# Screening films with (010) faces that contain fluorine for a target minimum direct gap

This section searches 9 films with (010) faces that contain fluorine for a minimum direct gap of 4.16 eV, with a tolerance of 0.20 eV. The minimum direct gap is calculated for each candidate in turn, with PBEsol in GPAW.

Earlier calculations provide the mean nearest-neighbour distance for all candidates, shown in the table.

| candidate | crystal structure | film | mean nearest-neighbour distance (Å) |
|---|---|---|---|
| ScOF(010) | P2_1/c | 5.1 Å | 1.95 |
| ZrSiN2F2(010) | Fdd2 | 7.4 Å | 1.75 |
| BiF3(010) | Pnma | 10.8 Å | 2.28 |
| Si3GeF(010) | – | 13 Å, H-capped, F at the surface | 2.09 |
| Si2Ge2F(010) | – | 13 Å, H-capped, F at the surface | 2.10 |
| CaF2(010) | Pnma | 5.3 Å | 2.20 |
| Sr2Cl3F(010) | – | 13 Å, F at the surface | 2.70 |
| CaHgF4(010) | Cmmm | 11.1 Å | 2.22 |
| PbF2(010) | Pnma | 9.6 Å | 2.36 |

The choice is guided by a trend seen in earlier results for films with (010) faces that contain fluorine: those with a larger mean nearest-neighbour distance mostly show a larger minimum direct gap. The calculation for Si3GeF(010), the first candidate, gives 0.45 eV. The result is below the target. The next candidate, PbF2(010), has a larger mean nearest-neighbour distance of 2.36 Å and gives 4.18 eV. That matches the target of 4.16 eV, and the search stops with this crystal.